Which of 13 palladium-doped crystals has a change in volume per atom of 0.4 %, within 0.1 %? To answer this, we calculate the change in volume per atom of one candidate after another with PBE in the unnamed plane-wave code. Earlier calculations provide the distance to the site's neighbours for every candidate. These values are collected below.

```
candidate   crystal structure                                                              defect  mean distance to neighbours (Å)
Al2CoPt                P4/mmm                                          Pd-doped, cell of 32 atoms                           2.7934
Pt2Si3               P6_3/mmc                                          Pd-doped, cell of 30 atoms                           2.5577
AgAu7                   Fm-3m                                          Pd-doped, cell of 32 atoms                           2.9123
TaCo2Ir                P4/mmm                                          Pd-doped, cell of 32 atoms                           2.6622
HfTiO4                     Cm                                          Pd-doped, cell of 48 atoms                           2.0522
Al2CoNi               Heusler                                          Pd-doped, cell of 32 atoms                           2.5677
Ag                        fcc                                          Pd-doped, cell of 27 atoms                           2.9085
Al3CoNiPt                C2/m                                          Pd-doped, cell of 24 atoms                           2.7486
Pt                        fcc                                          Pd-doped, cell of 27 atoms                           2.8012
YGa5Co                 P4/mmm                                          Pd-doped, cell of 28 atoms                           2.5831
LuInAu2               Heusler                                          Pd-doped, cell of 32 atoms                           2.9684
AlCu3Ag3Sn                 Pm                                          Pd-doped, cell of 32 atoms                           2.8615
Al3CuPt                  P3m1  Pd-doped, +2% biaxial strain in the (0001) plane, cell of 45 atoms                           2.6934
```

Since earlier results for palladium-doped crystals show that a larger distance to the site's neighbours mostly accompanies a smaller change in volume per atom, we let the distance to the site's neighbours guide the choice.

We begin with Pd-doped YGa5Co, for which the calculation gives 2.2 %. As the result is too high, we proceed to Pd-doped LuInAu2, whose distance to the site's neighbours of 2.9684 Å is larger. The calculation gives -0.5 %. Assuming a straight-line relation between the last two results, we arrive at a distance to the site's neighbours of about 2.8400 Å. Taking Pd-doped AlCu3Ag3Sn, at 2.8615 Å the nearest remaining, we find 0.5 %. This crystal is therefore the one sought, and the search ends here.